**Finding the biaxial strain in the (001) plane that gives KF (rock salt) the wanted volume per atom**

We're searching for the biaxial strain in the (001) plane that gives KF (rock salt) a volume per atom of 19.6 Å³, plus or minus 0.1 Å³, by running PBEsol in VASP at several settings. Runs exist for -1.5, 0, +1.5 and +3 %. Those are the only settings we can pick from.

Our first setting is −1.5 %, and it gives 18.3 Å³.
The current value is too low. It is known that stretching a crystal usually gives it more volume. Following that, the next setting is +1.5 %, with a result of 19.2 Å³.
A straight line through the last two results hits the target at roughly +2.8 %. The nearest setting to that is +3 %, which gives 19.6 Å³.
This is close enough to the target of 19.6 Å³, and we can stop.